# A target bulk modulus among crystals of three elements

Among 11 crystals of three elements, we look for one with a bulk modulus of 33.47 GPa, to within 3.00 GPa. Each candidate is calculated in turn, with PBE in GPAW.

Here is the mean nearest-neighbour distance for each candidate, taken from earlier calculations.

| candidate | mean nearest-neighbour distance (Å) |
|---|---|
| TaMo3C4 (Pm-3m) | 2.1975 |
| Mg2GeO4 (P-3m1) | 1.8794 |
| Al6CuPt2 (P-3m1) | 2.5458 |
| Ge3TeS2 (P-3m1) | 2.7777 |
| Li3NbS4 (P-43m) | 2.3787 |
| In2AsP (R3m) | 2.6018 |
| CdHg2Se3 (P3m1) | 2.6979 |
| MgZnSe2 (P3m1) | 2.5161 |
| InAlSb2 (R3m) | 2.7321 |
| BaCd2Sb2 (P-3m1) | 3.0468 |
| Li2LuMg (Heusler) | 3.0528 |

We can use a trend from earlier results. For crystals of three elements, the bulk modulus is mostly lower where the mean nearest-neighbour distance is larger.

The first candidate is CdHg2Se3, and its bulk modulus comes out as 43.70 GPa. The value is too high. Going to a larger mean nearest-neighbour distance, the next candidate is Ge3TeS2 at 2.7777 Å, giving 58.40 GPa. Contrary to the tendency, the result for Ge3TeS2 moves away from the target. Other factors besides the mean nearest-neighbour distance matter, and we go on. Since the result is above the target, we pick BaCd2Sb2, with a larger mean nearest-neighbour distance of 3.0468 Å. Result: 34.98 GPa. Close enough to 33.47 GPa. This crystal is the one we were after.